Finding a crystal among crystals that contain zirconium that has the wanted mean nearest-neighbour distance

We looked for a crystal with a mean nearest-neighbour distance of 2.57 Å, give or take 0.03 Å, among 11 crystals that contain zirconium. Candidates were calculated one by one with PBEsol in the unnamed plane-wave code. We already have the mean atomic mass for all candidates, as shown here:

<table>
<tr><th>candidate</th><th>mean atomic mass (u)</th></tr>
<tr><td>ZrTiO4 (P2_1/c)</td><td>34</td></tr>
<tr><td>Zr3SnPb2O9 (P-3m1)</td><td>63</td></tr>
<tr><td>Zr2AuIrSn2 (R3m)</td><td>135</td></tr>
<tr><td>ZrHf3O8 (P2/m)</td><td>63</td></tr>
<tr><td>ZrHfCo4Si4 (C2/m)</td><td>62</td></tr>
<tr><td>CaZrC4 (C2/m)</td><td>30</td></tr>
<tr><td>Zr2GaFe3 (P6_3/mmc)</td><td>70</td></tr>
<tr><td>ZrHf2Sn3N8 (P1)</td><td>65</td></tr>
<tr><td>Zr3TiNb2N6 (C2/m)</td><td>49</td></tr>
<tr><td>Zr2CuSb3 (P-4m2)</td><td>102</td></tr>
<tr><td>Zr3HfSi4Se2S2 (I4mm)</td><td>66</td></tr>
</table>

For crystals that contain zirconium, earlier results point to a rule: a higher mean atomic mass usually means a larger mean nearest-neighbour distance. That guides the choice of candidates.

We start with ZrTiO4, which gives 1.97 Å.

Since that is too low, we pick Zr2GaFe3, whose mean atomic mass is higher at 70 u. Its result is 2.57 Å.

That fits, so the search stops with this crystal.